# Reaching a chosen mean nearest-neighbour distance in GaIn2As2N (Imm2) by adjusting biaxial strain in the (010) plane

We want to find the biaxial strain in the (010) plane at which GaIn2As2N (Imm2) attains a mean nearest-neighbour distance of 2.298 Å, to within 0.001 Å. This is done with a series of calculations using PBE in VASP. A run is possible at each of 0, +0.8, +1.6 and +2.4 %, and these are the only settings we can use.

The search opens with a run at 0 %, and the result is 2.289 Å. The result up to this point is too low. It is known that stretching a crystal usually moves its atoms apart, so the setting has to be shifted accordingly, and with +1.6 % the calculation gives 2.305 Å.

The linear estimate based on the two most recent runs is about +0.90 %. Since +0.8 % is the nearest setting available, we calculate there and find 2.298 Å. That is within the tolerance around the target of 2.298 Å, which brings the search to an end.